**BaSrPt2O6 (P-6m2): finding the pressure that gives the wanted density**

I looked for the pressure that gives BaSrPt2O6 (P-6m2) a density of 8.55 g/cm³, allowing 0.03 g/cm³ either way. The calculations use MACE-MPA-0+D3(BJ) in MACE. The available runs cover 0, 2.5, 5 and 7.5 GPa and nothing in between.

Starting at 0 GPa, I obtain 7.89 g/cm³.

At this point the value was too low, and it is known that pressure raises the density. Following that, I tried 5 GPa, which gave 8.34 g/cm³.

From a straight line through the last two runs I expect the target near 7.3 GPa, so I go to 7.5 GPa, the closest available. The result is 8.54 g/cm³.

This lies close enough to the target of 8.55 g/cm³, and I stopped after three runs.

Each run discussed in this entry appears in the following table, in the order it was made.

```
pressure (GPa),density (g/cm³)
0,7.89
5,8.34
7.5,8.54
```